## Searching crystals of space group R-3m for a target minimum direct gap

This page records a search among 12 crystals of space group R-3m for a minimum direct gap of 3.67 eV, with a tolerance of 0.09 eV. Each candidate is calculated in turn with LDA (VWN) in FLEUR MaX-R8.1. Before these calculations, all structures had been relaxed using r2SCAN+D3(BJ). For every candidate, the mean atomic mass is known in advance and is listed below.

| candidate | mean atomic mass (u) |
|---|---|
| AlTe | 77.3 |
| La2GeCl2 | 84.3 |
| Bi2S3 | 102.8 |
| ZrS2 | 51.8 |
| La2GeI2 | 120.8 |
| Bi2TeSe2 | 140.7 |
| La2GeBr2 | 102.1 |
| Bi2Te2S | 141.0 |
| SnS2 | 60.9 |
| GaS | 50.9 |
| CdBr2 | 90.7 |
| Zn3CdCl8 | 49.3 |

Previous results for crystals of space group R-3m point to a trend: a higher mean atomic mass mostly comes with a smaller minimum direct gap. The search follows this trend.

Starting with AlTe, the result is 1.31 eV.

Too low, then, so we look for a lower mean atomic mass and pick Zn3CdCl8 (49.3 u). The result is 3.67 eV.

This crystal is the one sought, which ends the search after two runs.